Screening films that contain scandium by surface energy

I have 10 films that contain scandium to choose from and want one with a surface energy of 0.505 J/m², within 0.090 J/m². The surface energy is calculated with PET-OMat-S in UPET, candidate by candidate.

Earlier calculations give the mean nearest-neighbour distance of each candidate, listed in the table below.

```
candidate        crystal structure    film  mean nearest-neighbour distance (Å)
YScN2(110)                  P4/mmm  14.1 Å                                 2.27
Y2ScAlO6(11-20)              P-6m2   7.0 Å                                 1.98
YSc2N3(010)                   C2/m   4.9 Å                                 2.22
YScAlN3(100)                  C2/m   9.6 Å                                 2.02
ScTaFe2(110)               Heusler   6.4 Å                                 2.59
ScSe(001)                rock salt  16.2 Å                                 2.71
Sc3AlN4(010)                  C2/m   6.2 Å                                 1.99
Sc2GeTe4(100)                I-4m2   5.9 Å                                 2.79
ScPd3(111)              Cu3Au type   4.6 Å                                 2.70
Y2Sc2InN5(100)                C2/m  14.4 Å                                 2.22
```

Within films that contain scandium, the earlier data show that a larger mean nearest-neighbour distance usually means a lower surface energy. This guides which crystal I look at next.

My first calculation is for YSc2N3(010), and it gives 2.413 J/m². The result lies above the target. Next I take ScSe(001), with a larger mean nearest-neighbour distance of 2.71 Å, and obtain 0.241 J/m². A straight line through the last two results puts the target at a mean nearest-neighbour distance of about 2.65 Å. Of the crystals left, ScPd3(111) comes nearest, with 2.70 Å, and it gives 1.367 J/m². My three runs did not turn up the crystal I was after. Judging by the results and by the rule that steered the search, its mean nearest-neighbour distance ought to lie between 2.70 Å and 2.71 Å. I have no untried candidate there, so I stop. The best I found was ScSe(001), at 0.241 J/m².